The task is to find which of 10 crystals that contain nitrogen has a maximum zone-centre phonon frequency without LO shift of 668.3 cm⁻¹, within 10.0 cm⁻¹. The maximum zone-centre phonon frequency without LO shift is calculated for one candidate at a time with LDA in CP2K. The following table lists the volume per atom for each candidate, taken from earlier calculations.

```json
[
  {"candidate": "GaN (P-6m2)", "volume per atom (Å³)": 12.954},
  {"candidate": "YGaN2 (I4_1/amd)", "volume per atom (Å³)": 11.989},
  {"candidate": "In2SbN (P3m1)", "volume per atom (Å³)": 23.087},
  {"candidate": "AlIn3Sb3N (R3m)", "volume per atom (Å³)": 26.427},
  {"candidate": "BN (P-6m2)", "volume per atom (Å³)": 8.716},
  {"candidate": "AlSbPN (P3m1)", "volume per atom (Å³)": 18.274},
  {"candidate": "Al4P3N (P-43m)", "volume per atom (Å³)": 16.967},
  {"candidate": "Sn3N4 (P6_3/m)", "volume per atom (Å³)": 15.871},
  {"candidate": "Y2InN3 (I4/mmm)", "volume per atom (Å³)": 13.482},
  {"candidate": "AlGa2AsN4 (P-4m2)", "volume per atom (Å³)": 11.892}
]
```

The choice of candidate follows a trend from earlier results for crystals that contain nitrogen: where the volume per atom is larger, the maximum zone-centre phonon frequency without LO shift is mostly lower. Calculation of Al4P3N comes first and gives 526.0 cm⁻¹. The result lies below the target. Next is Y2InN3, whose volume per atom of 13.482 Å³ is smaller, and the calculation gives 578.9 cm⁻¹. With the value too low, YGaN2 follows, with a smaller volume per atom of 11.989 Å³. It yields 644.1 cm⁻¹. Drawing a straight line through the last two results places the target near a volume per atom of 11.435 Å³. Next is AlGa2AsN4 (11.892 Å³), which gives 687.9 cm⁻¹. Result of the search: no match. Over four runs, the computed values together with the search rule have placed the expected volume per atom between 11.892 Å³ and 11.989 Å³, and no untried candidate is in that range. The closest value obtained is 687.9 cm⁻¹ for AlGa2AsN4.